# Screening crystals of space group I4/mcm by mean nearest-neighbour distance

We calculate the mean nearest-neighbour distance of 9 crystals of space group I4/mcm one by one with AM05 in VASP 6.6.1 until one reaches 2.5037 Å within 0.0300 Å. For every candidate, the mean atomic mass is known in advance. The table lists it.

| candidate | mean atomic mass (u) |
|---|---|
| W2Si | 131.9 |
| W2Ge | 146.8 |
| CuAg2 | 93.1 |
| Ni2C | 43.1 |
| Ni2B | 42.7 |
| BaZrO3 | 55.3 |
| In2Cu | 97.7 |
| Al2Cu | 39.2 |
| In2Ag | 112.5 |

Among crystals of space group I4/mcm, a higher mean atomic mass mostly goes with a larger mean nearest-neighbour distance, according to earlier results. The search uses this to pick candidates.

First we calculate W2Ge and obtain 2.5479 Å.

We are above the target and move to a lower mean atomic mass: W2Si, at 131.9 u, yields 2.4994 Å.

With this result the crystal matches 2.5037 Å, and the search stops after two runs.